# Searching crystals that contain copper for a wanted volume per atom

Using HSE12s in the unnamed plane-wave code, I compute the volume per atom of one candidate after another among 10 crystals that contain copper until one is at 12.5 Å³ to within 0.4 Å³.

The mean atomic mass is already known for every candidate and is listed below.

\begin{tabular}{lrr}
\hline
candidate & structure & mean atomic mass (u) \\
\hline
CaCu2Sn2 & C2/m & 80.9 \\
Cu2GeSe3 & Imm2 & 72.8 \\
Cu7Si & Fm-3m & 59.1 \\
GaCu7 & Fm-3m & 64.3 \\
GaCuTeS & Cc & 73.2 \\
In4CuPd & P4/mmm & 104.9 \\
Cu2ZnSnS4 & I-4 & 54.9 \\
NiCu4Sn & C2 & 71.9 \\
CaCuAuSn2 & P2/m & 107.6 \\
Cu4AgSn & C2 & 80.1 \\
\hline
\end{tabular}

From what I have seen before for crystals that contain copper, the mean atomic mass and the volume per atom tend to rise together. I pick candidates on that basis.

Starting with NiCu4Sn, I get a volume per atom of 13.3 Å³. That is too high, so next is a crystal with a lower mean atomic mass: GaCu7, at 64.3 u. It gives 12.4 Å³. That matches 12.5 Å³ within tolerance, so I have my crystal.